At which strain along [0001] under uniaxial stress does the density of BaAlBO3F2 (P-62c) come to 4.59 g/cm³, within 0.01 g/cm³? The search answers this with PBEsol calculations in GPAW. Calculations are available only at -1.5, -0.75, 0, +0.75 and +1.5 %.

At 0 %, the first run gives 4.54 g/cm³.

A result that is too low calls for a change of setting. The change is chosen because stretching a crystal usually lowers its density. −0.75 % is taken next. It yields 4.56 g/cm³.

The last two runs define a straight line. It meets the target at about −1.88 %. The next run is at −1.5 %, the nearest available setting, and gives 4.58 g/cm³.

The tolerance is met. The search took three runs in total.